Selection by formation energy from crystals of space group Pm that contain sulfur

I ask which of 12 crystals of space group Pm that contain sulfur has a formation energy of −0.377 eV/atom, within 0.020 eV/atom, and calculate the formation energy for one candidate at a time with PBE in VASP 6.6.1. I list the candidates with their mean atomic mass, which is known in advance.

| candidate | mean atomic mass (u) |
|---|---|
| CdSn2Pb3S6 | 97.0 |
| Mg4TeSe2S | 51.9 |
| MgCd3SeS3 | 67.1 |
| Ga4TeSeS2 | 68.7 |
| Zn3Be2Te3SeS | 70.8 |
| Zn4TeSeS2 | 66.5 |
| Zr2As3PS12 | 45.7 |
| Cd3HgSeS3 | 89.1 |
| GaIn2Te2S2 | 88.4 |
| Zn4Te2SeS | 78.5 |
| Pt2Te2SeS | 126.1 |
| Hg4TeSe2S | 140.0 |

Earlier results for crystals of space group Pm that contain sulfur show that those with a higher mean atomic mass mostly have a higher formation energy, and I use this to guide the choice.

Zn4Te2SeS comes first and gives −0.557 eV/atom. Too low. I therefore pick CdSn2Pb3S6, whose mean atomic mass is higher at 97.0 u, and obtain −0.475 eV/atom. A linear estimate from the last two results places the target near a mean atomic mass of 119.1 u. The closest remaining candidate is Pt2Te2SeS (126.1 u). It gives −0.345 eV/atom. The search ends without a match. From the results so far and the rule that guided the search, the wanted crystal should have a mean atomic mass between 97.0 u and 126.1 u, but none of the untried candidates falls in that range. The closest result was that of Pt2Te2SeS, at −0.345 eV/atom.